The search covers 12 films with (110) faces that contain sulfur. Ionisation energy is calculated successively with r2SCAN in the unnamed plane-wave code until a value within 0.1 eV of 6.3 eV is found.

For each candidate, the mean nearest-neighbour distance from earlier calculations is listed below.

```
candidate         crystal structure                    film  mean nearest-neighbour distance (Å)
SiS2(110)                     I-42d                  13.6 Å                                2.096
TiS2(110)                    Pca2_1                  12.7 Å                                2.352
AgGaS2(110)                   I-42d                  10.0 Å                                2.307
InAgS2(110)                  Pna2_1                  10.6 Å                                2.426
Cd2SeS(110)                  P4/mmm                  11.0 Å                                2.706
Li2S(110)              antifluorite                   8.1 Å                                2.400
CdS(110)                zinc blende                  10.3 Å                                2.498
Pb2SeS(110)                    P4mm                  18.4 Å                                2.803
SnSeS(110)                     Imma                   5.4 Å                                2.521
Mg5Zn5Te6S4(110)                  –  11 Å, S at the surface                                2.488
Pb7SeS6(110)                   C2/m                   8.3 Å                                2.714
Sn3TeSe3S2(110)                   –  8 Å, Te at the surface                                2.596
```

Earlier results for films with (110) faces that contain sulfur show that those with a larger mean nearest-neighbour distance mostly have a lower ionisation energy. This guides the choice of candidates. Pb2SeS(110) is calculated first. Result: 4.6 eV. Since the value is below the target, AgGaS2(110) is chosen for its smaller mean nearest-neighbour distance (2.307 Å). Result: 6.2 eV. The crystal sought has been found, after two runs.